Tuning the density of TaTeO (Pmn2_1) by changing the pressure

In this example we wanted to know at which pressure the density of TaTeO (Pmn2_1) reached 10.77 g/cm³, within 0.03 g/cm³. We answered this with PBEsol calculations in VASP. We could only run calculations at 0, 2.5, 5 and 7.5 GPa, so we limited the search to these settings.

At 5 GPa, the first calculation gave 10.58 g/cm³. At this point the value was too low. We knew that pressure raises the density, so we chose 7.5 GPa as the next setting, on the side that this pointed to. It gave 10.75 g/cm³. That was close enough, and the search ended here.